We sought the biaxial strain in the (001) plane at which the band gap of Zr3TiO8 (I-42m) reaches 3.80 eV, within 0.01 eV, using LAK calculations in VASP 6.6.1. The atomic positions and cell parameters used were those obtained from a previous PBE relaxation. Runs are available at -1, 0, +1 and +2 % and at no other settings.

The first run, at 0 %, gives 3.95 eV. The value is too high. A further run at −1 % was needed to determine the direction of the trend, and gives 4.00 eV.

This moves away from the target. Going in the opposite direction to +2 % yields 3.80 eV. This meets the target within the tolerance, and the search is therefore complete.